## Screening crystals that contain gold for a target shear modulus

The task is to identify, among 13 crystals that contain gold, one with a shear modulus of 9.7 GPa within 2.0 GPa. Calculations with MACE-MPA-0 in MACE are carried out for one candidate at a time. For each candidate, the mean nearest-neighbour distance has been determined in earlier calculations. These values are as follows.

| candidate | structure | mean nearest-neighbour distance (Å) |
|---|---|---|
| Be4InAu3 | R3 | 2.434 |
| Mg2AgAu | Heusler | 2.865 |
| Ni5Au2 | C2/m | 2.585 |
| AgAuPb4 | I422 | 3.078 |
| CoAuSi2 | Pmn2_1 | 2.354 |
| CoAuPb4 | I422 | 2.979 |
| K4AgAuBi2 | C2/m | 3.227 |
| InCuAu2 | Pmmm | 2.901 |
| In3AgAu | C2 | 2.881 |
| Sr8Au5Pt3As8 | Amm2 | 2.786 |
| AuSbO2 | R-3m | 2.125 |
| GaAuBi2 | P4/mmm | 3.203 |
| InNiAuSn | P3m1 | 2.657 |

Earlier results for crystals that contain gold show that those with a larger mean nearest-neighbour distance mostly have a lower shear modulus, and this guides the choice of candidates.

The first candidate is Ni5Au2, whose shear modulus comes out as 58.4 GPa. Since the value exceeds the target, the next candidate was chosen with a larger mean nearest-neighbour distance. This is K4AgAuBi2, at 3.227 Å, and the result was 8.4 GPa. This crystal is therefore the one sought, and the search is concluded after two runs.